### Finding the share of Y replaced by La that gives Y3ScO6 (R3) a chosen formation energy

The question is which share of Y replaced by La gives Y3ScO6 (R3) a formation energy of -3.5642 eV/atom, with a tolerance of 0.0010 eV/atom. Runs with SevenNet-l3i5+D3(BJ) in SevenNet settle it. We can run the calculation only at 0, 33.3, 66.7 and 100 %.

We start the search at 0 %, which gives -3.5898 eV/atom. An extreme setting starts the search, and its result falls short of the target. This leaves candidates on one side only. Among them, 33.3 % comes next and gives -3.5642 eV/atom. With this value inside the tolerance, the search stops. It takes two runs in all.